This search asks which pressure gives NaLaZr2O6 (P4/mmm) a lattice parameter c of 8.20 Å, to within 0.01 Å. Each step is an r2SCAN calculation in the unnamed plane-wave code. Only the settings 0, 4, 8, 12 and 16 GPa are available for calculation.

The first run, at 0 GPa, gives 8.34 Å. The current value is too high. It is known that pressure usually shortens the lattice parameters, so the search shifts to 4 GPa and finds 8.29 Å.

A linear estimate places the target around 11.2 GPa. We take the nearest setting, 12 GPa, and obtain 8.20 Å. This result lies close enough to the target of 8.20 Å, and the search ends after three runs.